At what share of Na replaced by Cs does NaI (rock salt) reach a volume per atom of 32.7 Å³, to within 1.0 Å³? Calculations with PET-OMAD-S in UPET answer this. The runs are restricted to 0, 25, 50, 75 and 100 %. No other settings can be used.

The search begins with a run at 100 %, giving 55.6 Å³.
With the first run at the end of the available range and its result too high, the search can only move one way. Next is 75 %, which gives 51.6 Å³.
Since the last step fell short of the target while moving the right way, we continue to 50 %. The result is 47.0 Å³.
Right direction, not far enough: the next run goes on to 25 % and gives 41.2 Å³.
The direction was right but the step too short. A run further on, at 0 %, gives 32.9 Å³.
The run at 0 % gives 32.9 Å³, which meets the target, so the search ends here after five runs.